A search over biaxial strain in the (001) plane for a chosen volume per atom of Ni2Ir2SiGe3 (Pm)

To find the biaxial strain in the (001) plane at which Ni2Ir2SiGe3 (Pm) had a volume per atom of 14.239 Å³, within 0.020 Å³, a series of PBEsol calculations was run in VASP. Runs could be performed only at 0, +1, +2 and +3 %.

The first value obtained, at 0 %, was 13.969 Å³. The value so far was too low. Since stretching a crystal usually gives it more volume, the next run used +2 %, which gave 14.229 Å³. This was within the tolerance, and the search ended there.